Which of 9 crystals that contain antimony has a maximum zone-centre phonon frequency without LO shift of 401.9 cm⁻¹, within 9.0 cm⁻¹? To find out, we calculate the maximum zone-centre phonon frequency without LO shift with optB88-vdW in VASP 6.6.1, one candidate at a time. We begin with what earlier calculations tell us: the mean nearest-neighbour distance of every candidate, shown in the table below.

```
candidate     structure  mean nearest-neighbour distance (Å)
Al2SbAs            P3m1                                2.542
GaSb        zinc blende                                2.686
K3Sb              Fm-3m                                3.637
RbCdSb           P4/nmm                                3.235
Ga2InSbAs2         P3m1                                2.540
Sb2Se3             R-3m                                2.872
Al2SbP             P3m1                                2.469
Li3Sb             Fm-3m                                2.834
LaSb          rock salt                                3.270
```

Among crystals that contain antimony, earlier results show that the maximum zone-centre phonon frequency without LO shift is mostly lower when the mean nearest-neighbour distance is larger. This guided which candidate we tried.

First we calculate Ga2InSbAs2, which gives 239.5 cm⁻¹.

Since we are below the target, we look for a smaller mean nearest-neighbour distance. For Al2SbP it is 2.469 Å, and the result is 403.0 cm⁻¹.

So this is the crystal that was sought, and the search ends at this point.